Our target is a volume per atom of 9.467 Å³ for MgO (rock salt), within 0.010 Å³. We vary the strain along [110] under uniaxial stress and calculate each setting with PBEsol in VASP. Runs are available at 0, +1.2, +2.4 and +3.6 % and at no other setting, so the answer must be one of these.

We start with 0 % and obtain 9.326 Å³. So far the result is too low. We know that stretching a crystal usually gives it more volume. This points us to +2.4 %, and the run there gives 9.472 Å³. We are now within the tolerance, so no further run is needed. The search takes two runs in total. Exactly 9.467 Å³ corresponds, by interpolation between the runs, to about +2.32 %.